**Choosing among crystals that contain carbon by shear modulus**

Which crystal has a shear modulus of 137.80 GPa, within 5.00 GPa? There are 14 crystals that contain carbon to choose from. We calculate the shear modulus for one at a time, with PET-MAD-S 1.6 in UPET 0.3.1.

We already know the formation energy of every candidate from earlier calculations. The values are as follows.

```
candidate           formation energy (eV/atom)
ZrNbRuC (P-6m2)                          -0.50
LuAl3C3 (P6_3/mmc)                       -0.51
Ti2NbCN2 (Imm2)                          -1.49
ZrC (NiAs type)                          -0.85
Zr4GeC3 (P-43m)                          -0.24
Si2Ge9C5 (Pm)                             0.64
Ti3V2CN4 (R3m)                           -1.53
SrLi4TeC (R3m)                           -0.30
V4SiC3 (P6_3/mmc)                        -0.61
TaNb2CN2 (P3m1)                          -1.08
TaMoC2 (C2/m)                            -0.33
TaNbCN (P321)                            -0.83
Si8GeSn6C (Cm)                            0.31
Nb3Al2WC2 (P3m1)                         -0.47
```

To choose, we look at earlier results for crystals that contain carbon. There, a lower shear modulus mostly goes with a higher formation energy.

Start with Si8GeSn6C. Its shear modulus is 34.00 GPa. The value falls short of the target. Next is TaNbCN, with a lower formation energy, namely -0.83 eV/atom. The calculation gives 156.70 GPa. A straight line through the last two results puts the target at a formation energy of about -0.65 eV/atom. Of the crystals left, V4SiC3 comes nearest, with -0.61 eV/atom. It gives 149.39 GPa. Draw a straight line through the last two points. It meets the target near a formation energy of -0.26 eV/atom. The closest remaining candidate is Zr4GeC3 (-0.24 eV/atom). The result is 39.07 GPa. A linear estimate from the last two results gives a formation energy of about -0.57 eV/atom. Among the crystals left, LuAl3C3 is nearest, at -0.51 eV/atom. There we get 139.88 GPa. So this is the crystal we wanted. The search took five runs.